Out of 10 crystals of 5 elements, I want one whose band gap comes to 4.7 eV within 0.2 eV. The calculations use rSCAN in GPAW 26.7.0, and I do them for one candidate at a time. The crystal structures were relaxed beforehand with r2SCAN. The mean atomic mass is already known for every candidate and is listed below.

| candidate | structure | mean atomic mass (u) |
|---|---|---|
| CsRbPdBr5F | Imm2 | 82.6 |
| Mn2Cu4SiGeS8 | Pm | 45.1 |
| SrAgCO3F | P-6m2 | 39.2 |
| SrCaZrHfO6 | F-43m | 49.3 |
| Ga4BiSbAsP | Cm | 89.4 |
| ScAl2GaIn2N6 | Cm | 40.2 |
| TaNbWMoN4 | Pmm2 | 76.2 |
| Ga2B2SbAsN2 | Pm | 48.2 |
| CsRbPdIBr5 | Imm2 | 94.6 |
| KSrCO3F | P-6m2 | 29.4 |

Earlier results for crystals of 5 elements show that those with a higher mean atomic mass mostly have a smaller band gap. This relation guides the choice among the candidates. The first candidate is ScAl2GaIn2N6, with a band gap of 2.0 eV. The value lies below the target, which points to a lower mean atomic mass. The next candidate is KSrCO3F, with 29.4 u, and it yields 4.7 eV. This crystal meets the criterion, so I stopped after two runs.